For CdHg3O4 (Pm), the biaxial strain in the (010) plane is varied until the density reaches 10.830 g/cm³ within 0.020 g/cm³, with each run calculated by PET-MAD-S 1.6+D3(BJ) in UPET. The choice is limited to -2, -1, 0, +1 and +2 %, because runs were possible only at these settings.

At 0 %, the first calculation gives 10.651 g/cm³.

Up to this point the value was too low. It is known that stretching a crystal usually lowers its density, so the search moved to −2 % and obtained 10.835 g/cm³.

This meets the target within the tolerance, which ended the search.